A worked search: matching a target volume per atom among crystals that contain selenium

We want to find, among 12 crystals that contain selenium, a crystal with a volume per atom of 30.49 Å³, allowing 0.40 Å³ either way. The volume per atom is calculated for one candidate after another with MACE-MPA-0+D3(BJ) in MACE. We already have the mean atomic mass for all the candidates, as listed here.

| candidate | mean atomic mass (u) |
|---|---|
| GaSbTeSe2 (R3m) | 95 |
| Hg2Pb3SeS4 (R3m) | 123 |
| Mo2SeS3 (P2_1/m) | 61 |
| WMo3Se8 (Imm2) | 92 |
| GeSn3Se3S5 (Pm) | 69 |
| Sb2TeSeS (P2_1/m) | 96 |
| SbAsTeSe2 (R3m) | 96 |
| Cd8Te6SeS (Pmm2) | 111 |
| LaSc3Se6 (Imm2) | 75 |
| BiSb3Te4Se2 (R3m) | 124 |
| Zn2TeSe (P3m1) | 84 |
| In8Te2Se3S3 (P3m1) | 94 |

Among crystals that contain selenium, earlier results show that the volume per atom is mostly larger when the mean atomic mass is higher. This guides our choice of candidate. The first candidate is Mo2SeS3, and its volume per atom comes out as 18.35 Å³. The result is below the target. Following the rule of thumb, we move to a higher mean atomic mass and choose BiSb3Te4Se2 (124 u), which gives 30.27 Å³. This is within the tolerance of the target, so this crystal is the one we were looking for.